**SiGe3 (P3m1): adjusting biaxial strain in the (0001) plane to reach a chosen minimum direct gap**

We want to find the biaxial strain in the (0001) plane at which the minimum direct gap of SiGe3 (P3m1) reaches 0.36 eV, within 0.02 eV. To answer this, we run calculations with r2SCAN in VASP. Our runs are limited to the settings -1.5, -0.75, 0, +0.75 and +1.5 %.

We begin with a run at 0 %, which gives 0.48 eV. The value lies above the target. Since a single run does not tell us the direction, we try +1.5 % next and obtain 0.26 eV. The last two runs suggest, by a straight line, that the target lies at about +0.82 %. We therefore run at +0.75 %, the closest available choice, and get 0.37 eV. The result falls within the tolerance, so no further run is needed.